We search for the thickness of a film with (001) faces at which the surface energy of HfPdSi (Pnma) reaches 2.60 J/m² within 0.01 J/m², computing each run with PBEsol in Quantum ESPRESSO. The setup permits runs at 3.8, 7.5, 11.3 and 15 Å. No intermediate or further settings enter the calculation.

The first run, at 11.3 Å, gives 2.62 J/m². This is too high, and one run does not show which way to go, so we make a second run at 7.5 Å. It gives 2.59 J/m². With this result inside the tolerance around the target of 2.60 J/m², the search concludes after two runs.